The aim here is to find the biaxial strain in the (100) plane at which the mean nearest-neighbour distance of Ti2Mo2CN (Imm2) equals 2.0083 Å to within 0.0007 Å. The calculations use PBEsol as implemented in VASP 6.6.1. Calculations are available only at -4.5, -3, -1.5 and 0 %.

The first run, at 0 %, gives 2.0227 Å.

It is known that stretching a crystal usually moves its atoms apart. Given a result that is too high, the search continued with -1.5 %, which gave 2.0164 Å.

A straight line through the previous two results crosses the target at about -3.4 %. Taking the nearest available setting, -3 %, yields 2.0130 Å.

From a linear estimate through the last two points, the target lies at about -5.1 %. The next run therefore uses -4.5 % and gives 2.0087 Å.

The value falls within the tolerance, which ends the search after four runs.